We seek the thickness of a film with (11-20) faces that brings the ionisation energy of Al3GaP2N2 (P3m1) to 5.369 eV, within 0.020 eV, using GAM calculations in VASP. Structures: relaxed with r2SCAN before these calculations. The admissible settings are 3.5, 5.2, 7 and 8.7 Å, and no others.

The first run is at 7 Å and gives 5.335 eV.

The result falls short of the target. To find the direction, a second run is made at 8.7 Å, giving 5.117 eV.

Since the last step went the wrong way, the next run is on the other side, at 3.5 Å. Result: 5.721 eV.

Target bracketed by 3.5 Å and 7 Å. Next: 5.2 Å, giving 5.382 eV.

That meets the target of 5.369 eV within the tolerance, so no further run is needed.

The runs, in order of execution:

<table>
<tr><th>thickness (Å)</th><th>ionisation energy (eV)</th></tr>
<tr><td>7</td><td>5.335</td></tr>
<tr><td>8.7</td><td>5.117</td></tr>
<tr><td>3.5</td><td>5.721</td></tr>
<tr><td>5.2</td><td>5.382</td></tr>
</table>